The biaxial strain in the (0001) plane is sought at which ZrTiPb2O6 (R3m) has a volume per atom of 12.851 Å³, within 0.020 Å³, using calculations with LDA in CP2K 2026.2. Calculations are available only at -1.6, -0.8, 0, +0.8 and +1.6 %.

A first calculation at 0 % gives 12.962 Å³. Since stretching a crystal usually gives it more volume and the present value is too high, −0.8 % is the natural next setting. It yields 12.840 Å³. The result meets the target of 12.851 Å³ within the tolerance, so the search stops here.